Locating a crystal with a chosen work function among films with (001) faces

Among 11 films with (001) faces, we look for one with a work function of 4.29 eV, within 0.05 eV, calculating the work function with PBEsol in GPAW for one candidate at a time.

For reference, the table below lists the mean nearest-neighbour distance of each candidate, taken from earlier calculations.

```
candidate         crystal structure                     film  mean nearest-neighbour distance (Å)
TaWMo(001)                        –  14 Å, Mo at the surface                                 2.70
TiTa2Si3Ge3(001)                 C2                   20.0 Å                                 2.60
MoP4(001)                      C2/c                    5.4 Å                                 2.21
Y2Al3As2(001)                  C2/m                   14.0 Å                                 2.73
HfTiZn(001)                       –  11 Å, Hf at the surface                                 2.77
TaW2Si2Ge(001)                    –  12 Å, Ta at the surface                                 2.62
RhAs2(001)                   P2_1/c                    8.4 Å                                 2.38
CaAg(001)                      Cmcm                    4.6 Å                                 2.89
AgAu2Sn(001)                   Cmcm                    7.4 Å                                 2.87
Al2Cu3(001)                    C2/m                    5.2 Å                                 2.42
W2MoSi6(001)                   C222                    6.6 Å                                 2.52
```

Earlier work on films with (001) faces shows that their mean nearest-neighbour distance and work function mostly move in opposite directions: a larger mean nearest-neighbour distance tends to mean a smaller work function. This informs our choice. We begin with RhAs2(001), whose work function comes out at 4.90 eV. Being above the target, this calls for a candidate with a larger mean nearest-neighbour distance. TiTa2Si3Ge3(001), at 2.60 Å, gives 4.26 eV. This meets the target of 4.29 eV within the tolerance, so the search ends with this crystal.